Pressure required for a target lattice parameter c in YOF (R-3m)

Which pressure brings the lattice parameter c of YOF (R-3m) to 19.00 Å, within 0.03 Å? SevenNet-0 calculations in SevenNet are made at several settings to find out. Runs are available only at 0, 2.5, 5 and 10 GPa.

Starting at 0 GPa gives a value of 19.15 Å. It is known that pressure usually shortens the lattice parameters. The value so far being too high, 5 GPa was chosen next and gave 18.86 Å. A linear estimate from the last two results puts the target near 2.6 GPa. The closest setting is 2.5 GPa, which gives 18.99 Å. This lies within the tolerance of the target, so the search ends.

The following table gives every run described above, in order of execution.

| pressure (GPa) | c (Å) |
|---|---|
| 0 | 19.15 |
| 5 | 18.86 |
| 2.5 | 18.99 |